## A search among crystals of space group R3m for a given bulk modulus

Goal: find, among 12 crystals of space group R3m, a crystal whose bulk modulus is within 6.00 GPa of 57.02 GPa. The bulk modulus of each candidate is calculated separately with SevenNet-l3i5 in SevenNet 0.13.0.

Earlier calculations already provide the mean nearest-neighbour distance for each candidate. These values are:

```json
[
  {"candidate": "Zn4HgTe2Se3", "mean nearest-neighbour distance (Å)": 2.5569},
  {"candidate": "Ga3In2N5", "mean nearest-neighbour distance (Å)": 2.0161},
  {"candidate": "ZrSnPb2O6", "mean nearest-neighbour distance (Å)": 2.1489},
  {"candidate": "In4BiAsP2", "mean nearest-neighbour distance (Å)": 2.6509},
  {"candidate": "B5SbAs4", "mean nearest-neighbour distance (Å)": 2.0923},
  {"candidate": "Sb3As5", "mean nearest-neighbour distance (Å)": 2.6466},
  {"candidate": "Ta3Nb3Fe7", "mean nearest-neighbour distance (Å)": 2.5710},
  {"candidate": "SrCa3Al6O13", "mean nearest-neighbour distance (Å)": 1.8878},
  {"candidate": "Al2SbP", "mean nearest-neighbour distance (Å)": 2.4703},
  {"candidate": "Mg2Zn3TeSe4", "mean nearest-neighbour distance (Å)": 2.5379},
  {"candidate": "Zn2Cd3Te5", "mean nearest-neighbour distance (Å)": 2.7706},
  {"candidate": "Hf2Nb2CrC5", "mean nearest-neighbour distance (Å)": 2.2216}
]
```

Within crystals of space group R3m, earlier results link a larger mean nearest-neighbour distance to a lower bulk modulus in most cases. Candidates are chosen with this in mind. For Hf2Nb2CrC5, the first candidate, the bulk modulus comes out at 255.68 GPa. Too high. Next is Zn2Cd3Te5, whose mean nearest-neighbour distance is larger at 2.7706 Å. Result: 37.09 GPa. A linear estimate from the last two results points to a mean nearest-neighbour distance near 2.7205 Å. The closest remaining candidate is In4BiAsP2, at 2.6509 Å, with 42.86 GPa. Below target, so the search moves to Zn4HgTe2Se3, with a smaller mean nearest-neighbour distance (2.5569 Å), and obtains 46.77 GPa. Since the value is below the target, the next candidate has a smaller mean nearest-neighbour distance: Mg2Zn3TeSe4 at 2.5379 Å, giving 46.61 GPa. The result for Mg2Zn3TeSe4 departs from the expected trend, which shows that the mean nearest-neighbour distance is only a rough guide. The search proceeds. Since the value is below the target, the next candidate has a smaller mean nearest-neighbour distance: Al2SbP at 2.4703 Å, giving 58.69 GPa. This value matches the target of 57.02 GPa within the tolerance, so the search ends with this crystal.